## Identifying a crystal with a target minimum direct gap among crystals of space group P4/mmm

We sought, among 10 crystals of space group P4/mmm, a crystal with a minimum direct gap of 4.3 eV to within 0.2 eV. Candidates were calculated one after another with r2SCAN using Quantum ESPRESSO 7.5. The structures entering these calculations had been optimized with PBEsol. The mean atomic mass of each candidate is already known and is listed below.

| candidate | mean atomic mass (u) |
|---|---|
| CaHfSO2 | 57 |
| CsRbMg2F6 | 38 |
| YH2F | 27 |
| KN3 | 20 |
| BaHfSO2 | 76 |
| CsN3 | 44 |
| BaSrO2 | 64 |
| RbKMg2F6 | 29 |
| Rb2Hf2O5 | 68 |
| RbN3 | 32 |

Among crystals of space group P4/mmm, a higher mean atomic mass has mostly been found together with a smaller minimum direct gap in earlier results, and the selection of candidates was guided accordingly.

We began with CsRbMg2F6, for which the minimum direct gap is 8.2 eV.

With the value above the target, the search moved to Rb2Hf2O5, a crystal with a higher mean atomic mass (68 u), which gives 2.2 eV.

A straight line through the two most recent results meets the target at a mean atomic mass near 58 u. The nearest remaining candidate, CaHfSO2 with 57 u, gives 3.0 eV.

Linear estimation from the two most recent results points to a mean atomic mass of about 39 u. Among the remaining crystals, CsN3, with 44 u, is closest and gave 4.4 eV.

This agrees with the target of 4.3 eV within the tolerance, so this crystal is the one sought, identified after four runs.